Minimum direct gap among crystals that contain arsenic

We search 13 crystals that contain arsenic for a minimum direct gap of 2.143 eV, within 0.050 eV. The calculations use mBJ in VASP 6.6.1. One candidate is done at a time. A relaxation with r2SCAN preceded these calculations. The mean atomic mass is known for all of them. It is listed below.

| candidate | mean atomic mass (u) |
|---|---|
| Al4GaAs5 (Cm) | 55 |
| B6AsP5 (Cm) | 25 |
| NaMgAs (P4/nmm) | 41 |
| GaAlAs2 (P-4m2) | 62 |
| Cd3As2 (P4_2/nmc) | 97 |
| AlGaIn2As4 (P-4m2) | 78 |
| Al4As3P (I-42m) | 45 |
| Ag3AsSe3 (R3c) | 91 |
| Y2Mg3As4 (P-43m) | 61 |
| Al4Ga2As3P3 (Pm) | 47 |
| NbPb2AsO6 (Pmm2) | 68 |
| B3SbAsP (Cm) | 43 |
| MgSiAs2 (I-42d) | 51 |

Earlier results for crystals that contain arsenic show a trend. Those with a higher mean atomic mass mostly have a smaller minimum direct gap. This guides the choice.

The search begins with Al4GaAs5, whose minimum direct gap is 2.539 eV. Too high. Next comes a crystal with a higher mean atomic mass, NbPb2AsO6 (68 u). Result: 1.252 eV. From the last two results, a straight line gives a mean atomic mass of about 59 u. The candidate Y2Mg3As4, at 61 u, is nearest. It gives 2.178 eV. This is the crystal that was sought.